This memo describes a search among 12 crystals that contain phosphorus for one with a minimum direct gap of 0.592 eV, within 0.040 eV. Candidates are calculated one by one with PBEsol in GPAW 26.7.0.

The following table summarises the volume per atom of the candidates, taken from earlier calculations.

```
candidate  structure  volume per atom (Å³)
ScCdPS           R3m                 24.88
LiAgP2Se6         C2                 22.47
GaP             R-3m                 20.66
Al4Sb2AsP       Pmm2                 25.19
BaLiP          P-6m2                 24.72
In4AsP3           Cm                 25.92
KZnP           P-6m2                 23.79
Rb5PI2        P4/mmm                 60.73
CdGeP2         I-42d                 22.17
CdAgPO4         Cmcm                 12.37
KAg2PS4        I-42m                 21.89
Na2Mg2SbP       P4mm                 23.97
```

Previous results for crystals that contain phosphorus suggest that a larger volume per atom is mostly accompanied by a smaller minimum direct gap. The next candidate is chosen on this basis. The search begins with CdAgPO4. Its minimum direct gap is calculated as 1.701 eV. The result lies above the target, so In4AsP3 is taken next because of its larger volume per atom of 25.92 Å³. It gives 0.375 eV. The linear estimate based on the last two results corresponds to a volume per atom of approximately 23.70 Å³. The next candidate is therefore KZnP, with 23.79 Å³, which gives 0.941 eV. With the result too high, a candidate with a larger volume per atom is selected, namely Al4Sb2AsP at 25.19 Å³. It yields 0.595 eV. This crystal meets the target of 0.592 eV within the tolerance and is the one sought.